### Finding the wanted volume per atom among crystals of two elements

We search 8 crystals of two elements for a volume per atom of 21.65 Å³, with a tolerance of 0.50 Å³. Candidates are calculated one by one using PBE in the unnamed code. The following table gives the known mean atomic mass for each candidate.

```
candidate        mean atomic mass (u)
GaH3 (P6_3/mcm)                  18.2
Ta2W (Fmmm)                     181.9
Hf4C (P6/mmm)                   145.2
Al5Cu (P-3m1)                    33.1
GaN2 (P6/mmm)                    32.6
Nb2H3 (P-3m1)                    37.8
La2O3 (P321)                     65.2
GaS2 (R3m)                       44.6
```

Among crystals of two elements, a higher mean atomic mass has mostly gone with a larger volume per atom in earlier results. The search uses this to choose candidates.

We start with Hf4C and obtain a volume per atom of 25.74 Å³.

Since the value is above the target, the next choice is La2O3, whose mean atomic mass is lower at 65.2 u. The result is 23.12 Å³.

Drawing a straight line through the last two results gives a mean atomic mass of about 20.3 u for the target. Next, then, is GaH3 (18.2 u), with 11.93 Å³.

A straight line through the last two results puts the target at a mean atomic mass of about 59.0 u. Of those left, GaS2 comes nearest (44.6 u), and it gives 18.60 Å³.

This search ends after four runs with no match for the target of 21.65 Å³. By the search rule, the mean atomic mass of the wanted crystal should lie between 44.6 u and 65.2 u. No candidate left on the list has a mean atomic mass there. The best result so far was that of La2O3, at 23.12 Å³.